Finding the biaxial strain in the (11-20) plane that gives Zn6Hg2SeS7 (P3m1) the minimum direct gap we want

We now use CP2K and PBE to find out at what biaxial strain in the (11-20) plane the minimum direct gap of Zn6Hg2SeS7 (P3m1) comes to 0.539 eV, allowing a tolerance of 0.010 eV. You cannot pick any setting you like, though. A run can be carried out at -2, -1, 0, +1 and +2 % only.

Our first calculation is at 0 %. The result is 0.731 eV. That is too high, and a single run cannot tell us which way to go, so we make a second run at +1 %. It gives 0.641 eV. The last two runs define a straight line, which crosses the target near +2.1 %. The closest setting on offer is +2 %. It gives 0.545 eV. That is close enough to the target of 0.539 eV, and we can stop.